# Search over pressure for a wanted lattice parameter c of WMoO6 (P4/mmm)

What pressure brings the lattice parameter c of WMoO6 (P4/mmm) to 7.6718 Å, within 0.0060 Å? This was settled by calculations with PET-OMat-S, using UPET 0.3.1. No runs can be made at settings other than 0, 2.5, 5 and 10 GPa.

The search was started at 5 GPa, where 7.6130 Å was obtained. It is known that pressure usually shortens the lattice parameters. With the current value too low, the search was therefore moved to 2.5 GPa, where 7.6418 Å was found.

A straight line through the last two runs reaches the target at about −0.1 GPa. The nearest available setting, 0 GPa, was run next and gave 7.6722 Å. This agrees with the target of 7.6718 Å within the tolerance. In total, three runs were made.

A complete list of the runs is given below, in chronological order.

| pressure (GPa) | c (Å) |
|---|---|
| 5 | 7.6130 |
| 2.5 | 7.6418 |
| 0 | 7.6722 |